# Screening crystals of space group P3m1 that contain selenium for a target mean nearest-neighbour distance

This search examines 11 crystals of space group P3m1 that contain selenium for a mean nearest-neighbour distance of 2.597 Å, with a tolerance of 0.010 Å. Each candidate is calculated individually with PET-OMat-S+D3(BJ), using UPET 0.3.1. For all candidates, the mean atomic mass is available in advance, as shown below.

| candidate | mean atomic mass (u) |
|---|---|
| Bi5SbSe6 | 136.71 |
| In4Te2SeS | 103.19 |
| Ga3InSe4 | 79.98 |
| GaInSeS | 73.89 |
| ScInSe3 | 79.34 |
| Ge3SeS5 | 50.80 |
| MgCdSe2 | 73.66 |
| Al4TeSe2S | 53.19 |
| Al3Ga5Se8 | 66.33 |
| Hg4TeSeS2 | 134.13 |
| Zn3CdTe2Se2 | 90.21 |

Earlier results for crystals of space group P3m1 that contain selenium show that those with a higher mean atomic mass mostly have a larger mean nearest-neighbour distance. This guides the choice of candidates.

1. The first calculation, for Al4TeSe2S, gives 2.472 Å.
2. This is too low, so a crystal with a higher mean atomic mass is taken next. The choice is ScInSe3, with a mean atomic mass of 79.34 u, and it gives 2.603 Å.

This crystal therefore meets the target of 2.597 Å, and the search concludes after two runs.